Search for the share of O replaced by N that brings the distance to the site's neighbours of ZrO2 (CdI2 type) to 2.1162 Å, within 0.0030 Å. The values are calculated with PBE+D3(BJ) in VASP 6.6.1. Only the following settings are available: 0, 5.56, 8.33 and 16.67 %.

Start at 8.33 %. Result: 2.1765 Å.

This is too high. One run does not show the direction. A second run at 16.67 % gives 2.1812 Å.

The last step went the wrong way. The next run is at 5.56 %, on the other side. It gives 2.1764 Å.

Go further in the same direction. At 0 %, the result is 2.1182 Å.

The result is close enough to the target 2.1162 Å. No further run is needed.